Calculations with PBEsol+D3(BJ) in GPAW are used to search 11 crystals that contain oxygen for one with a minimum direct gap of 5.327 eV, within 0.100 eV. Only one candidate is calculated at a time. Before the values were computed, the structures were relaxed with LDA. Below, each candidate is listed together with its known mean atomic mass.

```
candidate,structure,mean atomic mass (u)
NaAlH2CO5,Imma,14.40
CaCdSi2O6,C2/c,30.47
MgZnO2,R-3m,30.42
GaInO3,R-3,46.51
BaSrCuBrO2,R3m,66.73
CaMgSi2O6,C2/c,21.65
SiO2,Cc,20.03
GaInCu2O4,P2/m,46.95
CaZnSi2O6,C2/c,25.76
Mg2ZnO3,P2_1/m,27.00
AlAgH2CO5,Imma,22.89
```

The selection is guided by earlier results for crystals that contain oxygen, in which a higher mean atomic mass mostly accompanies a smaller minimum direct gap.

A first calculation is made for Mg2ZnO3, giving 3.257 eV. As the result is too low, SiO2 is taken next, its mean atomic mass of 20.03 u being lower. The calculation gives 6.421 eV. A straight-line estimate gives a mean atomic mass of approximately 22.44 u for the target. Of the candidates left, AlAgH2CO5 lies nearest, at 22.89 u, and a value of 2.673 eV is found. The value lies below the target. A candidate with a lower mean atomic mass is therefore needed, and CaMgSi2O6, with 21.65 u, is calculated, giving 5.324 eV. This result is within the tolerance of the target, so the search among the crystals is complete.